Identification of a crystal of prescribed minimum direct gap among crystals of space group Amm2

The question is which of 14 crystals of space group Amm2 has a minimum direct gap of 3.198 eV, within 0.090 eV. Candidates were calculated one after another with PBEsol using the unnamed plane-wave code. The candidates are listed below together with their formation energy, as determined in earlier calculations.

\begin{tabular}{lr}
\hline
candidate & formation energy (eV/atom) \\
\hline
SrTi2SnO6 & -2.7943 \\
Ba2NbBiO6 & -2.4519 \\
Ba2TiPbO6 & -2.4747 \\
SrNb6O16 & -2.7883 \\
KZr2AlO6 & -2.8442 \\
Ca2NbBiO6 & -2.4304 \\
Sr2ZrTiO6 & -3.2759 \\
MgZn7O8 & -1.6097 \\
AlGa2InAs4 & -0.2950 \\
MgZnH3F & -0.7357 \\
SrTi2PbO6 & -2.8169 \\
Li12Au4SO11 & -1.3546 \\
KLaTi2O6 & -3.1523 \\
Sr2ZrPbO6 & -2.5034 \\
\hline
\end{tabular}

The selection was guided by earlier results for crystals of space group Amm2, in which a higher formation energy is mostly accompanied by a smaller minimum direct gap.

The search was begun with MgZnH3F, for which 2.000 eV was obtained.

A crystal with a lower formation energy was needed after this low value, and MgZn7O8, at -1.6097 eV/atom, was calculated, giving 0.861 eV.

Contrary to expectation, the result for MgZn7O8 lies further from the target, so the formation energy alone is not decisive. Further candidates were then calculated. As the value fell short of the target, Sr2ZrTiO6, whose formation energy is lower at -3.2759 eV/atom, was calculated next and gave 3.136 eV.

With this, the sought crystal was found after three runs in total.